This memo describes a search among 9 crystals of space group P2/c that contain oxygen for one with a longitudinal speed of sound of 5.325 km/s, within 0.060 km/s. Candidates are calculated one by one with MACE-MPA-0 in MACE.

Known values of the mean atomic mass for the candidates are as follows.

| candidate | mean atomic mass (u) |
|---|---|
| ZrGeO4 | 38 |
| ScNbO4 | 34 |
| LaNbO4 | 49 |
| LaTaO4 | 64 |
| ZnTeO4 | 43 |
| ZnOsO4 | 53 |
| TaGaO4 | 52 |
| YNbO4 | 41 |
| Hf2SiGeO8 | 49 |

Among crystals of space group P2/c that contain oxygen, a higher mean atomic mass has in earlier results mostly gone with a lower longitudinal speed of sound. The choice of candidates is guided accordingly.

The first candidate is TaGaO4, whose longitudinal speed of sound comes out as 6.088 km/s. To lower the result, the next crystal has a higher mean atomic mass: LaTaO4, at 64 u. Its calculation gives 5.287 km/s. This is the crystal in question, and no further candidates are examined.